The question for this entry: which of 13 crystals that contain lanthanum has a volume per atom of 13.461 Å³, within 0.500 Å³? We calculate the volume per atom with PBE in Quantum ESPRESSO 7.5, one candidate at a time.

The candidates and their known mean atomic mass are listed in the table below.

```
candidate	mean atomic mass (u)
La2GaInO6 (R-3)	55.84
La2CoNi (R3m)	98.86
La4S3N2 (Pnnm)	75.54
LaLuY2O6 (P3m1)	58.77
LiLaHfTiO6 (F-43m)	46.82
LaCrO3 (cubic perovskite)	47.78
LaFeSe3 (cubic perovskite)	86.33
LaYNi2Se6 (P4/mmm)	81.90
LaS (rock salt)	85.48
KLaCrO4 (I4mm)	42.00
La2ZnO4 (Cmce)	58.17
LaAuO2 (R-3m)	91.97
BaLaBi (Imm2)	161.74
```

Earlier results tell us that for crystals that contain lanthanum, the volume per atom is mostly larger when the mean atomic mass is higher. That guides the choice here.

The first candidate is BaLaBi. Its volume per atom comes out as 39.447 Å³. Too high. The next candidate is La2ZnO4, with a lower mean atomic mass of 58.17 u, and it gives 14.438 Å³. The linear estimate says a mean atomic mass of about 54.12 u. We pick La2GaInO6, whose mean atomic mass of 55.84 u is the closest available, and obtain 13.299 Å³. That meets the target of 13.461 Å³ within the tolerance, and the search stops here.